Candidates among crystals that contain cobalt with a prescribed density

To find a crystal with a density of 13.77 g/cm³ (tolerance 0.20 g/cm³) among 15 crystals that contain cobalt, we calculated candidates individually with PBEsol in VASP 6.6.1.

Already known for all candidates, the mean atomic mass is shown below.

```
candidate      structure  mean atomic mass (u)
Li2Co3BiO8          R-3m                  37.7
Co3Ni3Sb2           P4mm                  74.5
TiNb3Co8           P-4m2                  66.5
BaCo2As2          I4/mmm                  81.0
Mn2Fe5Co3         P4/mmm                  56.6
La2AlCoO6         P4/mmm                  46.0
TaAl2Co           I4/mmm                  73.5
Rb2ZnCoCl6         P-3m1                  50.8
CoNi2Pd              R3m                  70.7
CoNiRu              P3m1                  72.9
CoNi2PtB4             Pm                  51.8
Co2W              I4/mmm                 100.6
Al3CoCu3             R3m                  47.2
FeCo2B              Pnma                  46.1
Zr4In2FeCo2Ni       Amm2                  82.7
```

The choice of the next candidate was based on earlier results for crystals that contain cobalt, in which a higher mean atomic mass mostly accompanies a higher density. We began with Li2Co3BiO8, whose density comes out as 6.03 g/cm³. The result falls short of the target. Moving to a higher mean atomic mass, we calculated Zr4In2FeCo2Ni (82.7 u) and obtained 8.32 g/cm³. Next, Co2W was chosen for its higher mean atomic mass of 100.6 u, since the previous value was too low. It yields 13.89 g/cm³. No other candidates were needed, because this crystal meets the target of 13.77 g/cm³ within the tolerance.